Calculations with PBE in CP2K are used to find at which biaxial strain in the (010) plane the minimum direct gap of Y2GeSnO7 (Cm) comes to 3.47 eV, within 0.01 eV. The available settings are -2.25, -1.5, -0.75 and 0 %. No other settings can be run.

The search begins at -0.75 %, which gives 3.42 eV.

Too low. A second run at -1.5 % is needed to see the trend. It gives 3.45 eV.

Drawing a straight line through the last two results gives about -2.00 %. At -2.25 %, the nearest setting, the result is 3.47 eV.

The result meets the target of 3.47 eV within the tolerance. The search ends after three runs.